# Share of Ge replaced by C as a means of setting the mean nearest-neighbour distance of Si5Ge3Sn2 (Cm)

This study seeks the share of Ge replaced by C that brings the mean nearest-neighbour distance of Si5Ge3Sn2 (Cm) to 2.10 Å, within 0.02 Å, by means of PBEsol calculations with VASP. The set of settings at which runs were possible comprises 0, 33.3, 66.7 and 100 % and no others.

We begin at 33.3 %, which gives 2.24 Å. The first value is above the target, and a single point cannot show the trend. A run at 100 % therefore follows, giving 2.03 Å. A linear estimate from the last two runs gives about 78 %. The nearest setting that can be used is 66.7 %, yielding 2.09 Å. This falls within the tolerance, and the search is accordingly concluded.